# Finding the biaxial strain in the (001) plane that gives Pb5SeS4 (C2/m) a chosen volume per atom

The question here is at which biaxial strain in the (001) plane the volume per atom of Pb5SeS4 (C2/m) reaches 27.25 Å³, within 0.07 Å³. We answer it with SevenNet-l3i5 calculations in SevenNet. The available settings are limited to -1.5, 0, +1.5 and +3 %.

The first calculation is done at +1.5 %. It comes out at 28.17 Å³. Our current value is too high, and stretching a crystal usually gives it more volume. The search therefore moves to 0 %, which gives 27.69 Å³. A linear estimate from the last two runs points to about -1.4 %. The nearest setting we can use is -1.5 %, and it gives 27.23 Å³. That is within the tolerance, so the search ends here.